**Locating the strain along [110] under uniaxial stress that yields a desired minimum direct gap for ZnCd3Te4 (P-43m)**

For ZnCd3Te4 (P-43m), we vary the strain along [110] under uniaxial stress until the minimum direct gap matches 1.623 eV to within 0.007 eV, calculated with HSE03 in the unnamed plane-wave code. Prior relaxation of the structures used LDA. No setting other than -3.6, -2.4, -1.2 and 0 % can be sampled.

At 0 %, the initial calculation yields 1.716 eV. The opening run at the edge of the range produced a value that is too high. With one side excluded, the search continues at -1.2 %, which yields 1.676 eV.

A linear estimate from the last two points places the target near -2.8 %. We run the closest setting, -2.4 %, and obtain 1.626 eV. This value falls inside the tolerance, which concludes the search.